**Which pressure gives Nb3Sb2 (R-3m) the wanted density**

Here is how I found the pressure at which Nb3Sb2 (R-3m) has a density of 8.21 g/cm³, to within 0.01 g/cm³. All runs were done with r2SCAN+D3(BJ)-ATM in the unnamed code. Bear in mind that the calculations can be set up at 0, 1, 2 and 4 GPa and at no other settings.

My starting point was 4 GPa, and the result there was 8.44 g/cm³.

Since the value was too high and pressure raises the density, the sensible next step was 1 GPa. It gave 8.27 g/cm³.

A linear estimate from the last two runs gives roughly -0.1 GPa, and since 0 GPa is the nearest available setting, I ran that and obtained 8.20 g/cm³.

Since this lies within the tolerance, the search was complete after three runs.